**Selection by band gap within crystals of space group Pnma**

A search was undertaken among 9 crystals of space group Pnma for a band gap of 2.4 eV, within 0.2 eV. Candidates are treated individually, with HSE06 in VASP. Prior to these calculations, the crystal structures had been relaxed with PBE. For all candidates the mean atomic mass is available in advance. The values are as follows.

```
candidate,mean atomic mass (u)
ScAlO3,23.99
MgAuP,84.08
GaInO3,46.51
VCdAgO4,47.89
BaZrS3,64.95
LaTeBr,115.47
Na2Te,57.86
LaScO3,46.37
MgCO3,16.86
```

For crystals of space group Pnma, a higher mean atomic mass has mostly been accompanied by a smaller band gap in earlier results. This relation is used to direct the search.

The first candidate is LaTeBr, whose band gap comes out as 1.4 eV. The result lies below the target. Accordingly, MgAuP was selected, whose mean atomic mass of 84.08 u is lower. Its calculation yielded 0.0 eV. The outcome for MgAuP departs from the rule of thumb, as it moved away from the target. This shows that mean atomic mass alone does not decide the matter. The search goes on. Because the result is too low, a candidate with a lower mean atomic mass followed, namely Na2Te with 57.86 u. The calculated value is 2.4 eV. This identifies the crystal sought, and no further candidates need to be examined.